The aim was to find which of 15 films with (0001) faces has a work function of 3.86 eV to within 0.07 eV. Candidates were calculated one after another with Quantum ESPRESSO at the PBE level.

Earlier calculations provide the mean nearest-neighbour distance for every candidate. These values are given below.

```
candidate        crystal structure                     film  mean nearest-neighbour distance (Å)
TiAg(0001)                       –   9 Å, Ag at the surface                                2.821
Cd(0001)                       hcp                   15.9 Å                                3.032
Sc2Zr3Hf3(0001)                  –  10 Å, Zr at the surface                                3.013
Nb3Te4(0001)                P6_3/m                    7.3 Å                                2.727
Li2AgBi(0001)                    –   8 Å, Ag at the surface                                2.673
Cu3Sn(0001)               P6_3/mmc                   10.8 Å                                2.641
TiNi3(0001)               P6_3/mmc                    6.2 Å                                2.502
TaWSi4(0001)                     –    9 Å, W at the surface                                2.552
ZnHg2(0001)                      –   7 Å, Hg at the surface                                2.633
Pd(0001)                  P6_3/mmc                   15.8 Å                                2.788
GaP(0001)                        –  13 Å, Ga at the surface                                2.339
WSn2(0001)                  P6_222                   12.5 Å                                2.805
Co(0001)                       hcp                   12.1 Å                                2.436
Tl(0001)                       hcp                   11.1 Å                                3.394
FeCoPt(0001)                     –  12 Å, Pt at the surface                                2.497
```

The choice of the next candidate was based on earlier results for films with (0001) faces, according to which a larger mean nearest-neighbour distance is mostly accompanied by a smaller work function.

For TiNi3(0001), the first candidate, the work function was calculated as 4.93 eV. This result is too high, so a crystal with a larger mean nearest-neighbour distance was chosen next: Sc2Zr3Hf3(0001), whose mean nearest-neighbour distance is 3.013 Å. It gave 4.11 eV. Since the value exceeded the target, Cd(0001), with a larger mean nearest-neighbour distance of 3.032 Å, was calculated next, yielding 3.82 eV. This crystal matches the target of 3.86 eV within the tolerance and was accordingly taken as the result of the search.